For YNi2B2C (I4/mmm), find the pressure at which the volume per atom comes to 10.21 Å³ within 0.03 Å³. Each run is a calculation with PBEsol in the unnamed code. Only the following settings are available: -2, -1, 0, 0.3, 0.7, 1.5, 3, 5, 7.5 and 10 GPa.

Run one is made at 0 GPa and gives 10.55 Å³.
So far the result is too high, and pressure lowers the volume per atom. This points to 0.3 GPa as the next setting. It gives 10.54 Å³.
The straight line through the last two points meets the target near 10.20 GPa. Next, then, is 10 GPa, with 10.09 Å³.
From the last two runs, a linear estimate gives about 7.41 GPa. Of the settings available, 7.5 GPa is nearest: 10.19 Å³.
Since this lies within the tolerance of the target value, no further runs are needed.